# Solving for the pressure at which AlAs (zinc blende) reaches a target density

At which pressure does the density of AlAs (zinc blende) come to 3.71 g/cm³, within 0.02 g/cm³? We answer this with PBEsol calculations in Quantum ESPRESSO. The available settings are 0, 2, 4 and 8 GPa. No others can be used.

The first run is at 8 GPa. It gives 4.06 g/cm³.

The value so far is too high. We know that pressure raises the density. The next setting is therefore 4 GPa. It gives 3.90 g/cm³.

A straight line through the last two runs reaches the target at about -0.8 GPa. The nearest available setting is 0 GPa. It gives 3.71 g/cm³.

This is within the tolerance. The search ends.

Below is the complete list of runs, in the order in which they were done.

| pressure (GPa) | density (g/cm³) |
|---|---|
| 8 | 4.06 |
| 4 | 3.90 |
| 0 | 3.71 |